Matching a required transverse speed of sound within crystals of space group P2/m

Among 10 crystals of space group P2/m, one with a transverse speed of sound of 3.60 km/s (tolerance 0.10 km/s) is sought. The transverse speed of sound is calculated candidate by candidate using PET-OMAD-S in UPET 0.3.1. The mean nearest-neighbour distance of each candidate, known from earlier calculations, is listed below.

| candidate | mean nearest-neighbour distance (Å) |
|---|---|
| Sc2AlInN4 | 2.18 |
| Y6ScAlN8 | 2.34 |
| HfTaNb2N4 | 2.19 |
| Li2YSbTe4 | 3.00 |
| Si5Sn | 2.39 |
| TiMo2N3 | 2.10 |
| TiNbC2 | 2.17 |
| Sc2AlGaN4 | 2.12 |
| GeSn3 | 2.67 |
| Sn6Te5Se | 3.08 |

Candidates are picked using a trend seen in earlier results for crystals of space group P2/m, where a larger mean nearest-neighbour distance mostly goes with a lower transverse speed of sound.

The first calculation, for Li2YSbTe4, gives a transverse speed of sound of 2.06 km/s. As the result is too low, the search moves to a smaller mean nearest-neighbour distance, choosing GeSn3 (2.67 Å). This gives 1.84 km/s. Contrary to the rule of thumb, GeSn3 takes the value further from the target. Evidently the mean nearest-neighbour distance is not the only factor. As the result is too low, the search moves to a smaller mean nearest-neighbour distance, choosing Sc2AlInN4 (2.18 Å). This gives 4.68 km/s. Drawing a straight line through the two latest results gives a mean nearest-neighbour distance of about 2.37 Å. Si5Sn, with 2.39 Å, is the nearest of those remaining and gives 3.56 km/s. This crystal is therefore the one that was looked for, and no further candidates need checking.